A minimum direct gap of 0.936 eV, to within 0.100 eV, is wanted from among 11 crystals that contain aluminium. The minimum direct gap is worked out in Elk with WC, one crystal at a time. Geometries come from an earlier relaxation with PBE.

Each candidate's mean atomic mass is known beforehand. The values are as follows.

| candidate | mean atomic mass (u) |
|---|---|
| GaAlP2 (P3m1) | 39.7 |
| AlSb (wurtzite) | 74.4 |
| AlN (wurtzite) | 20.5 |
| Al2GaAs2P (P3m1) | 50.8 |
| YAlO3 (cubic perovskite) | 32.8 |
| Al2AsP (P-4m2) | 40.0 |
| AlP (wurtzite) | 29.0 |
| AlN (rock salt) | 20.5 |
| Sc3AlN4 (Cmmm) | 27.2 |
| AlAs (wurtzite) | 51.0 |
| AlP (zinc blende) | 29.0 |

Earlier results for crystals that contain aluminium show that those with a higher mean atomic mass mostly have a smaller minimum direct gap. This guides the choice here, though the rule is drawn from crystals that contain aluminium only. The search starts with GaAlP2, whose minimum direct gap comes out at 1.426 eV. That is too high, so next comes a crystal with a higher mean atomic mass: Al2AsP, at 40.0 u. It gives 1.361 eV. Too high. The next candidate should have a higher mean atomic mass, so Al2GaAs2P (50.8 u) is tried. It gives 1.143 eV. Above the target, so the search moves to a higher mean atomic mass. AlAs, with 51.0 u, gives 1.615 eV. Against the rule of thumb, AlAs ends up further from the target. Clearly mean atomic mass is not the only factor. The search goes on. Since the value is too high, AlSb is chosen for its higher mean atomic mass of 74.4 u. Its result is 0.884 eV. This is the crystal that was looked for, so the search ends here.